We look for the strain along [001] under uniaxial stress that brings the minimum direct gap of MgGeO3 (C2/c) to 3.434 eV, allowing a tolerance of 0.008 eV. The calculations use r2SCAN in VASP. Note for reference: the atomic positions and cells were relaxed with PBEsol before these calculations were run. Calculations are available only at 0, +1.2, +2.4 and +3.6 %, so the answer has to be one of these settings.

The first run, at 0 %, gives 3.487 eV.

The first run used a setting at the end of the available range, and its result was too high. Only settings on one side therefore remain, and the next to try is +1.2 %, which gives 3.439 eV. With 3.439 eV at +1.2 %, the target of 3.434 eV is met, after two runs.